## Screening of crystals of three elements for a target minimum direct gap

The search covers 15 crystals of three elements, with the aim of finding a minimum direct gap of 4.7 eV (tolerance 0.2 eV). Candidates were calculated one after another with vdW-DF-cx in SIESTA 5.4.2. The structures used in these calculations had previously been relaxed with r2SCAN.

For all candidates, the mean atomic mass is already known and is given in the following table.

```json
[
  {"candidate": "SrHfO3 (P6_3/mmc)", "mean atomic mass (u)": 62.8},
  {"candidate": "NaAgO (I4/mmm)", "mean atomic mass (u)": 49.0},
  {"candidate": "GaInP2 (P3m1)", "mean atomic mass (u)": 61.6},
  {"candidate": "Al5AsP4 (Imm2)", "mean atomic mass (u)": 33.4},
  {"candidate": "YAl3O6 (C2/m)", "mean atomic mass (u)": 26.6},
  {"candidate": "GeSn2N4 (P2_1/m)", "mean atomic mass (u)": 52.3},
  {"candidate": "Al2BN3 (P3m1)", "mean atomic mass (u)": 17.8},
  {"candidate": "Si3GeO8 (Fmm2)", "mean atomic mass (u)": 23.7},
  {"candidate": "MgSnO3 (R32)", "mean atomic mass (u)": 38.2},
  {"candidate": "NaMnBi (P4/nmm)", "mean atomic mass (u)": 95.6},
  {"candidate": "RbAgO (I4/mmm)", "mean atomic mass (u)": 69.8},
  {"candidate": "CuAgS (Cmcm)", "mean atomic mass (u)": 67.8},
  {"candidate": "Lu2Si2O7 (P2_1/m)", "mean atomic mass (u)": 47.1},
  {"candidate": "CsAgO (I4/mmm)", "mean atomic mass (u)": 85.6},
  {"candidate": "SnSiO4 (P2)", "mean atomic mass (u)": 35.1}
]
```

Among crystals of three elements, a higher mean atomic mass has mostly gone with a smaller minimum direct gap in earlier results, and the selection was made accordingly.

Starting with MgSnO3, the minimum direct gap comes out as 2.4 eV.

Too low. Moving to a lower mean atomic mass, the next candidate is Al2BN3 (17.8 u), which yields 4.7 eV.

The result matches the target of 4.7 eV within the tolerance, so this is the crystal sought.